# Search among films with (11-20) faces for a target electron affinity

The task is to pick out, from 10 films with (11-20) faces, a crystal whose electron affinity is 4.8 eV within 0.1 eV. Candidates are run one after another with PBE+D3(BJ) in SIESTA. Structures were relaxed beforehand with r2SCAN. From previous calculations, the band gap of each candidate is as follows.

```
candidate         crystal structure    film  band gap (eV)
MgZnSe2(11-20)                 P3m1   8.3 Å          2.679
GaAlAs2(11-20)                  R3m  10.1 Å          0.864
InB3Sb2P2(11-20)                R3m   7.4 Å          0.627
NaBiS2(11-20)                  R-3m  12.2 Å          1.699
CaAgAs(11-20)              P6_3/mmc   4.4 Å          0.667
CaClF(11-20)               P6_3/mmc   9.8 Å          5.300
Al2AsP(11-20)                   R3m   5.9 Å          0.338
CsCd4P3(11-20)                 R-3m   4.3 Å          1.302
In3AsP2(11-20)                 P3m1   6.4 Å          0.661
CaSb2O6(11-20)                P-31m   5.3 Å          2.341
```

Earlier results for films with (11-20) faces show that those with a larger band gap mostly have a smaller electron affinity. Used this to choose the next candidate.

Started with CaClF(11-20). Its electron affinity comes out at 0.9 eV. Too low, so next a crystal with a smaller band gap: In3AsP2(11-20) (band gap 0.661 eV), which gives 4.3 eV. That is below the target. Moved to a smaller band gap with Al2AsP(11-20), at 0.338 eV. Result: 4.9 eV. This crystal meets the target of 4.8 eV. Search ended after three runs.